We ask which of 8 crystals that contain oxygen has a longitudinal speed of sound of 6.7 km/s, within 0.1 km/s, and calculate the longitudinal speed of sound one candidate at a time with LDA in SIESTA 5.4.2. Previous calculations supply the volume per atom for each candidate, listed here.

| candidate | volume per atom (Å³) |
|---|---|
| Rb3TaO8 (I-42m) | 15.255 |
| Ba2ZrSnO6 (P4/mmm) | 14.108 |
| IrRuO4 (I4_1md) | 10.155 |
| InAuO2 (R-3m) | 14.345 |
| ZnCdRh4O8 (F-43m) | 11.220 |
| Cd4SO3 (Pm-3m) | 13.995 |
| CdCoO2 (P-4m2) | 12.877 |
| BaSnSO6 (F-43m) | 12.201 |

The search draws on earlier results for crystals that contain oxygen, in which the longitudinal speed of sound is mostly lower where the volume per atom is larger.

We begin with ZnCdRh4O8, which gives 6.1 km/s. The value falls short, so we move to IrRuO4, with a smaller volume per atom of 10.155 Å³. It returns 6.8 km/s. The search therefore ends with this crystal after two runs.